## Dependence of the mean nearest-neighbour distance of ZnCdSeS (P3m1) on biaxial strain in the (0001) plane

The target is a mean nearest-neighbour distance of 2.4539 Å for ZnCdSeS (P3m1), to within 0.0020 Å. The setting varied is biaxial strain in the (0001) plane, and each run uses SevenNet-0 in SevenNet. The data cover the settings -2.4, -1.2, 0, +1.2 and +2.4 % and no others.

At 0 %, the starting point, the result is 2.4447 Å. It is known that stretching a crystal usually moves its atoms apart. With the current value too low, the next run uses +1.2 % and yields 2.4539 Å. The search is complete after two runs, since the result lies within the tolerance.